The task is to determine the share of S replaced by As that brings the lattice parameter a of MoS2 (R3m) to 3.245 Å within 0.004 Å. All runs use rVV10 in the unnamed code. The set of permitted settings is 0, 3.12, 5.56 and 12.5 %. Runs outside this set are not possible.

The first run, at 5.56 %, gives 3.237 Å. The value is too low, and the direction of change is not yet known. A second run at 12.5 % gives 3.257 Å. The results for the adjacent settings 5.56 % and 12.5 % enclose 3.245 Å, yet each lies outside the tolerance. The closest result belongs to 5.56 % and amounts to 3.237 Å. Joining the two results by a straight line gives an estimate of about 8.3 % for the target.